Finding the share of In replaced by Ga at which Y3AlIn4N8 (C222) has a desired lattice parameter b

This study addressed the share of In replaced by Ga required for a lattice parameter b of 8.58 Å in Y3AlIn4N8 (C222), within 0.03 Å. The lattice parameter b was calculated with SevenNet-l3i5+D3(BJ) using SevenNet. Only the settings 0, 25, 50, 75 and 100 % were available for the calculations.

The search began at 25 %, which gave 9.25 Å. The first value was too high. To find the direction of change, a run at 50 % was added, yielding 9.04 Å. The last step went in the right direction but not far enough, so the next run was made further on, at 75 %. It gave 8.67 Å. Since the last change was in the correct direction but too small, we continued to 100 % and obtained 8.57 Å. The target was met at 100 %, with 8.57 Å, after four runs.